Films with (11-20) faces: matching a target ionisation energy

Target: an ionisation energy of 5.53 eV, within 0.06 eV. The candidates are 12 films with (11-20) faces. Their ionisation energy is calculated one by one with revPBE in SIESTA 5.4.2. Before these calculations, the structures had been relaxed with PBEsol.

Earlier calculations supply the band gap. The table gives it for every candidate.

```
candidate,crystal structure,film,band gap (eV)
ScAlN2(11-20),P3m1,5.0 Å,1.87
MoSi3C4(11-20),P3m1,6.2 Å,0.15
VAlC2(11-20),P6_3mc,4.9 Å,0.43
InCuO2(11-20),R-3m,8.3 Å,0.34
GaAl3N4(11-20),P3m1,7.8 Å,2.56
Rb4PdPtC4(11-20),P-3m1,10.7 Å,1.22
In2AsN(11-20),P3m1,5.8 Å,0.47
Si5Sn(11-20),P3m1,"6.0 Å, H-capped",1.55
AgInTe2(11-20),R3m,4.4 Å,0.82
GeTe(11-20),R3m,12.5 Å,0.63
Si2Ge3Sn(11-20),P3m1,"4.1 Å, H-capped",2.20
GaAlN2(11-20),P3m1,7.9 Å,2.30
```

Earlier results for films with (11-20) faces show a trend. Those with a larger band gap mostly have a higher ionisation energy. This guides the choice. The rule applies only to films with (11-20) faces. The opening candidate is Si2Ge3Sn(11-20), with a result of 4.86 eV. The result is below the target. So a crystal with a larger band gap comes next: GaAl3N4(11-20), at 2.56 eV. It yields 5.47 eV. This crystal is the one sought. The search ends.